### Adjusting biaxial strain in the (100) plane to reach a set in-plane stress for Al2Ru (Fddd)

Question: at which biaxial strain in the (100) plane does the in-plane stress of Al2Ru (Fddd) reach −2.277 GPa, within 0.400 GPa? Answered by calculations with HSEsol in VASP 6.6.1. Runs can be set up at -1, -0.5, +0.5 and +1 %. Intermediate settings are not possible.

Starting at +1 %, the result is 4.245 GPa. Value too high at this point. Because more stretching needs more tensile stress, the correction points toward +0.5 %. Run at +0.5 %: 2.175 GPa. Straight-line estimate: −0.58 %. Next run at the nearest available setting, −0.5 %. Result −2.271 GPa. That meets the target −2.277 GPa within tolerance. Search stopped after three runs.

Each of the runs above appears in the following table, earliest first.

```
strain (%)  in-plane stress (GPa)
1                           4.245
0.5                         2.175
−0.5                       −2.271
```